# Searching among crystals that contain selenium for a crystal with a given minimum direct gap

Question: which of these 17 crystals that contain selenium reaches a minimum direct gap of 0.65 eV, within 0.06 eV? I answer it by calculating candidates one by one with PBE+D4 in CP2K. From earlier calculations, the candidates have the following mean nearest-neighbour distances.

```
candidate            mean nearest-neighbour distance (Å)
ZnCdSeS (P3m1)                                    2.4227
Zn2HgSe2S (I-4m2)                                 2.4499
GaInTeSe (R3m)                                    2.6472
Zn3CdSe4 (Amm2)                                   2.4741
Sr2SeSO2 (Cc)                                     2.0492
MgZn2Se2S (I-4m2)                                 2.4307
InSe (R3m)                                        2.6668
ZnIn2Se4 (I-4)                                    2.5237
ZnCd5Se3S3 (P3m1)                                 2.5352
Al2SeS (P-6m2)                                    2.3825
GaSe (R3m)                                        2.4615
In2TeSe (Cm)                                      2.7366
Na4SrSe2F2 (P4/mmm)                               2.5265
Zn2CdSe3 (I-4m2)                                  2.4938
Sb4TeSeS2I4 (Pm)                                  2.8134
MgZnSe2 (Cm)                                      2.4954
GaInSe2 (R3m)                                     2.5751
```

I choose using a trend from earlier results for crystals that contain selenium: where the mean nearest-neighbour distance is larger, the minimum direct gap is mostly smaller.

1. For Na4SrSe2F2, my first candidate, I obtain 1.37 eV.
2. To bring the value down I need a larger mean nearest-neighbour distance, so I calculate In2TeSe (2.7366 Å) and find 0.20 eV.
3. The straight line through the last two results crosses the target at a mean nearest-neighbour distance of about 2.6558 Å. I therefore calculate GaInTeSe (2.6472 Å), which gives 0.27 eV.
4. Too low. I move to a smaller mean nearest-neighbour distance and choose ZnCd5Se3S3 (2.5352 Å), which gives 0.64 eV.

That matches the target of 0.65 eV within the tolerance, so I stop here.